### Finding a crystal with a set net spin moment per atom among films with (10-10) faces

Question: which of 9 films with (10-10) faces reaches a net spin moment per atom of 0.556 μB, within 0.030 μB? I compute candidates one by one using LDA in VASP.

For each candidate, the density of states near the Fermi level is already known from earlier calculations:

| candidate | crystal structure | film | DOS within 0.2 eV of the Fermi level (states/eV per atom) |
|---|---|---|---|
| NiPd(10-10) | R-3m | 5.3 Å | 1.8 |
| SmTe(10-10) | NiAs type | 7.6 Å | 5.2 |
| NbMnGe(10-10) | P-62m | 5.5 Å | 0.9 |
| NiPt(10-10) | R-3m | 4.6 Å | 1.9 |
| LiFeS2(10-10) | P-3m1 | 11.6 Å | 0.5 |
| CoRu3(10-10) | – | 9 Å, Co at the surface | 1.3 |
| TiFe2(10-10) | P6_3/mmc | 7.9 Å | 1.4 |
| CoPd(10-10) | P-3m1 | 9.1 Å | 1.1 |
| MnNiS2(10-10) | R-3m | 4.8 Å | 0.7 |

Earlier results for films with (10-10) faces show that those with a higher density of states near the Fermi level mostly have a larger net spin moment per atom. I use this to guide the choice.

I start with CoRu3(10-10), which gives 0.273 μB. Too low. I pick NiPd(10-10), with a higher density of states near the Fermi level of 1.8 states/eV per atom, and get 0.542 μB. That puts it within the tolerance of the target, so this is the crystal sought, found after two runs.